This section determines the share of Ca replaced by Sr that gives CaS (rock salt) an entropy at 298 K of 32.11 J/(K·mol of atoms), within 0.30 J/(K·mol of atoms), from PET-OMAD-S calculations in UPET. The available settings are limited to 0, 25, 50, 75 and 100 %.

The first run, at 25 %, gives 30.23 J/(K·mol of atoms). Since one run alone does not reveal the direction and the value is too low, we try 50 % next and obtain 31.91 J/(K·mol of atoms). This value is within the tolerance, which ends the search.